The aim was a lattice parameter c of 3.6243 Å for CoPt (P4/mmm), with a tolerance of 0.0040 Å, reached by varying the pressure. All runs were done in UPET 0.3.1 at the PET-OMat-S level. Runs were available for 0, 1.5, 3, 4.5 and 6 GPa, and only for these.

The run at 0 GPa came first and yielded 3.7161 Å.
The value so far was too high. Because pressure usually shortens the lattice parameters, the next run used 1.5 GPa, which gave 3.6991 Å.
Since the last step had not gone far enough, the search continued to 4.5 GPa. The result was 3.6375 Å.
Moving in the same direction, the next run was at 6 GPa, which gave 3.6271 Å.
This was within the tolerance, and the search ended after four runs.